### Reaching a wanted density in NaCoO2 (R-3m) by adjusting the share of Co replaced by In

The question for NaCoO2 (R-3m) is this: at which share of Co replaced by In does its density come to 5.058 g/cm³, within 0.030 g/cm³? Calculations with PBEsol in GPAW 26.7.0 will tell us. The calculations, however, can be carried out only at 0, 33.3, 66.7 and 100 %, so any answer has to come from among these settings.

At 66.7 %, the first calculation gives a value of 5.490 g/cm³. This is too high, and a single run does not tell us which way to move, so we make a second run at 0 %. It gives 5.066 g/cm³. This meets the target of 5.058 g/cm³ within the tolerance, which brings the search to an end.